The question is which biaxial strain in its plane brings the band gap of MoS2 (single layer) to 1.75 eV, within 0.02 eV. Calculations with PBEsol in ABINIT answer it. The set of possible settings is limited to 0, +0.5, +1 and +1.5 %.

The first run, at +1.5 %, gives 1.50 eV.

The first setting lay at the edge of the range. The resulting value was too low. The search could only continue in one direction. It continued with +0.5 %. The value there is 1.74 eV.

This is within the tolerance. The search ends.